Finding the share of C replaced by B at which LaC2 (I4/mmm) reaches a target mean nearest-neighbour distance

We want the share of C replaced by B at which LaC2 (I4/mmm) has a mean nearest-neighbour distance of 1.8805 Å. A tolerance of 0.0100 Å is allowed. The runs use r2SCAN in the unnamed plane-wave code. The available settings are 0, 25, 50, 75 and 100 %. No other values can be run.

At 0 %, the first run gives 1.7394 Å.

As the first run was made at an end of the range and fell short, there is just one direction left to explore. Trying 25 % gives 1.7777 Å.

The last two runs define a straight line. It meets the target at roughly 92 %. At 100 %, the nearest setting, we get 1.9323 Å.

Draw a straight line through the last two points. It hits the target near 75 %. The next run is at 75 % and gives 1.8791 Å.

The tolerance is met, and no further run is needed.